The question was which of 11 crystals that contain cadmium would reach a minimum direct gap of 1.937 eV, to within 0.050 eV. To answer it, the minimum direct gap was calculated for one candidate after another with AM05, using Quantum ESPRESSO 7.5.

From earlier calculations, the volume per atom of every candidate was already known. These values are listed below.

\begin{tabular}{lrr}
\hline
candidate & structure & volume per atom (Å³) \\
\hline
CdTe & wurtzite & 34.880 \\
MgCdTe2 & P-4m2 & 34.332 \\
ZnCdSn2O6 & R3 & 12.273 \\
MgCdS2 & P3m1 & 23.920 \\
Cd2SeS & P-4m2 & 26.593 \\
ZnCdGe2O6 & R3 & 10.746 \\
ZnCd2Te3 & I-4m2 & 32.538 \\
MgCdSe2 & P-4m2 & 27.473 \\
In2CdTe4 & I-4 & 35.526 \\
CdTe & zinc blende & 34.849 \\
ZnCdTe2 & R3m & 31.336 \\
\hline
\end{tabular}

Among crystals that contain cadmium, a larger volume per atom had mostly come with a smaller minimum direct gap in earlier results, so this trend was followed when picking candidates.

I started with MgCdTe2, which gave 1.462 eV. Since the result was below the target, I moved to a smaller volume per atom and took MgCdSe2 (27.473 Å³). This gave 1.456 eV. Against the rule of thumb, MgCdSe2 took the result further from the target. The volume per atom was clearly not the only thing that counted, and the search went on. Since the result was below the target, I moved to a smaller volume per atom and took MgCdS2 (23.920 Å³). This gave 1.928 eV. This identified the crystal that had been sought, so no more candidates were checked.